To determine the pressure at which Re (hcp) attains a basal-plane Drude plasma energy of 7.252 eV, within 0.010 eV, a series of r2SCAN calculations was carried out in the unnamed plane-wave code. Calculations are available only at 0, 2.5, 5, 7.5 and 10 GPa, so the search is confined to these settings.

At 0 GPa, the initial run yields 6.990 eV. With the first run placed at one end of the range of settings and its result too low, the remaining candidates all lay on one side, and the following run, at 5 GPa, gave 7.119 eV. According to a linear estimate from the last two runs, the target lies near 10.2 GPa. At 10 GPa, the nearest setting available, the calculation yields 7.248 eV. This lies within the tolerance, and the search ended there.